At what isotropic strain does the volume per atom of TlAs (CsCl type) reach 21.9 Å³, within 0.1 Å³? Calculations with PBEsol in the unnamed plane-wave code are used to answer this. Calculations are available only at -4.17, -2.55, -1.54, 0 and +1.46 %.

We start at 0 %, which gives 23.4 Å³. It is known that a stretched lattice has more volume per atom. With the value so far too high, the search moves to -2.55 %, which yields 21.6 Å³. Since the results at -2.55 % and 0 % bracket the target, a run at -1.54 % follows. It gives 22.3 Å³. None of the available settings gives a result within the tolerance. The target 21.9 Å³ lies between the results of the neighbours -2.55 % and -1.54 %. The closer one is -2.55 %, at 21.6 Å³. A linear estimate places the target at about -2.1 %.